We want to find the biaxial strain in the (001) plane at which Al2CuRh (P4mm) has a density of 6.87 g/cm³, give or take 0.01 g/cm³. To find it, we run PET-MAD-S 1.6 calculations in UPET. The available settings are limited to -2, -1, 0, +1 and +2 %.

We start at 0 % and get 6.73 g/cm³. Our current value is too low, and stretching a crystal usually lowers its density. The search therefore moves to −1 %, which gives 6.80 g/cm³. The last two runs, joined by a straight line, put the target at roughly −2.0 %. At −2 %, the closest setting to that, the result is 6.87 g/cm³. That is within the tolerance, so the search ends here.